For B2PN (P3m1), the biaxial strain in the (11-20) plane is changed until the density comes to 3.09 g/cm³, within 0.01 g/cm³. Method: PET-MAD-S 1.6. Program: UPET. Runs are available only at -1, 0, +1 and +2 %.

At −1 %, the first run gives 3.18 g/cm³. Current value: too high. It is known that stretching a crystal usually lowers its density. That points to 0 %, which gives 3.14 g/cm³. A straight line through the two latest runs meets the target at about +1.3 %. At +1 %, the nearest setting, the run gives 3.09 g/cm³. That is close enough to 3.09 g/cm³. Search done after three runs.

The runs above are collected in the following table, oldest first.

```
strain (%)  density (g/cm³)
−1                     3.18
0                      3.14
1                      3.09
```